# Screening crystals that contain niobium for a target maximum zone-centre phonon frequency without LO shift

We have 14 crystals that contain niobium and want the one whose maximum zone-centre phonon frequency without LO shift is 438.0 cm⁻¹, give or take 10.0 cm⁻¹. Each candidate is calculated separately with PET-MAD-S 1.6 in UPET 0.3.1. For each candidate the mean atomic mass is already available:

```
candidate   structure  mean atomic mass (u)
Nb2Mo3N5        P-6m2                    54
TiNbAlC         P-6m2                    45
ZrHfNbN3         P3m1                    67
HfNbVN3          Imm2                    61
Zr2TiNbN4        Cmmm                    47
Nb2Mo2CN3        P3m1                    54
NbN         NiAs type                    53
Ta2Nb3C5        P-6m2                    70
Ta2Nb3P5         R-3m                    80
NbW2Mo3          C2/m                   125
HfNb2MoN4          Cm                    65
Hf2Ti3NbN6       C2/m                    56
Ta4Nb3C7         R-3m                    78
TaNbP2O10          Pm                    35
```

For crystals that contain niobium, previous results suggest that the mean atomic mass and the maximum zone-centre phonon frequency without LO shift tend to move in opposite directions. So a candidate with a higher mean atomic mass is likely to have a lower maximum zone-centre phonon frequency without LO shift.

1. For HfNb2MoN4, the first one tried, the maximum zone-centre phonon frequency without LO shift is 661.5 cm⁻¹.
2. We are above the target, so I chose Ta2Nb3P5, which has a higher mean atomic mass (80 u). The calculation gives 434.0 cm⁻¹.

So this crystal is the one, found after two runs.